**Biaxial strain in the (100) plane needed for a chosen density in TaMoS4 (Cm)**

Target: a density of 6.187 g/cm³ for TaMoS4 (Cm), within 0.020 g/cm³. Setting: biaxial strain in the (100) plane. Method: PBE+D3(BJ) in VASP. The available settings are limited to -1.5, -0.75, 0, +0.75 and +1.5 %.

The search opens with a run at +0.75 %. The result is 6.229 g/cm³. The current value is too high. It is known that stretching a crystal usually lowers its density, so +1.5 % is the sensible next setting. It gives 6.154 g/cm³. The target of 6.187 g/cm³ lies between what +0.75 % and +1.5 % give, and those two are neighbours, so no setting remains to try. Neither result is within tolerance. The best available is +1.5 % with 6.154 g/cm³, and linear interpolation suggests about +1.17 %.